The question is which biaxial strain in its plane brings the minimum direct gap of WS2 (single layer) to 2.490 eV, within 0.020 eV. Each run uses GLLB-SC in GPAW. Before these calculations, each structure was relaxed with PBEsol. Runs can be made at -1, -0.5, 0, +0.5 and +1 % and at no other settings.

Run one: 0 %, with 2.601 eV.

This is above the target. To find the direction, a second run follows at −0.5 %, giving 2.699 eV.

On a straight line through the last two points, the target lies at about +0.57 %. A run at the nearest setting, +0.5 %, gives 2.504 eV.

This is within tolerance of the target, 2.490 eV, and the search ends after three runs.